To find a crystal with a net spin moment per atom of 1.298 μB, within 0.050 μB, among 12 crystals of space group P6_3/mmc, we calculate the net spin moment per atom of the candidates one by one, with PBE in GPAW.

For each candidate the mean nearest-neighbour distance is known from earlier calculations, and the values are as follows.

```
candidate	mean nearest-neighbour distance (Å)
MnNiGe	2.4471
Co	2.4868
CrHI	2.0916
TiZnSn	2.7612
GaRu3	2.6710
MnInPt	2.7202
CsCuCl3	2.7041
TiZn2	2.6306
FeGe	2.3600
VHI	2.1142
RbNiI3	3.0208
CsMnI3	3.1636
```

We are guided by earlier results for crystals of space group P6_3/mmc, in which those with a larger mean nearest-neighbour distance mostly show a smaller net spin moment per atom.

The search begins with GaRu3, whose net spin moment per atom turns out to be 0.185 μB.

Too low. The next candidate, CrHI, has a smaller mean nearest-neighbour distance of 2.0916 Å and gives 1.333 μB.

That matches the target of 1.298 μB, so this crystal is the one sought.